## Searching crystals that contain zinc for a chosen Debye temperature

Here the target is a Debye temperature of 274.19 K, within 10.00 K. There are 12 crystals that contain zinc to choose from. We work through them one at a time with SevenNet-l3i5 in SevenNet 0.13.0. Each candidate's mean nearest-neighbour distance is already known from earlier work. Here they are.

| candidate | mean nearest-neighbour distance (Å) |
|---|---|
| MgZn2Se3 (P3m1) | 2.502 |
| ZnF2 (rutile) | 2.065 |
| MgZnCdS3 (P3m1) | 2.429 |
| Sc3Zn2GaO8 (Cm) | 1.999 |
| ZnCdRh4O8 (F-43m) | 2.080 |
| Zn4TeSe3 (P3m1) | 2.510 |
| ZnGeH6 (R-3) | 1.675 |
| ZnSi2O5 (Cmcm) | 1.741 |
| Sc2ZnAl (P4/mmm) | 2.890 |
| LiZnAs (half-Heusler) | 2.589 |
| Li2Zn2AgAu (P-6m2) | 2.609 |
| MnZnSO (P3m1) | 2.118 |

Earlier work on crystals that contain zinc helps here. In those crystals, the Debye temperature mostly falls as the mean nearest-neighbour distance rises. So we pick candidates accordingly.

Our first choice is MgZn2Se3. The calculation gives 230.33 K. This is below the target. Next comes MgZnCdS3, whose mean nearest-neighbour distance is smaller: 2.429 Å. It gives 270.70 K. This crystal meets the target of 274.19 K. The search is complete.